A worked search: lattice parameter a across crystals of the NiAs type

Our question: which of 13 crystals of the NiAs type has a lattice parameter a of 3.83 Å, within 0.06 Å? We calculate the lattice parameter a for one candidate at a time, with PET-MAD-S 1.6 in UPET 0.3.1. The mean atomic mass needs no new calculation. Here are the known values for all candidates.

| candidate | mean atomic mass (u) |
|---|---|
| InSn | 116.8 |
| AlSn | 72.8 |
| AgAu | 152.4 |
| HfP | 104.7 |
| AlN | 20.5 |
| PbC | 109.6 |
| NaBi | 116.0 |
| NbSe | 85.9 |
| GaSn | 94.2 |
| NaCl | 29.2 |
| NbN | 53.5 |
| GaGe | 71.2 |
| ZrN | 52.6 |

Among crystals of the NiAs type, a higher mean atomic mass mostly goes with a larger lattice parameter a. This guides our choice.

We start with AlSn. The result is 4.39 Å. Too high, so the next pick has a lower mean atomic mass. That is NaCl, at 29.2 u, and it comes out at 3.85 Å. This crystal meets the target, 3.83 Å, and we stop after two runs.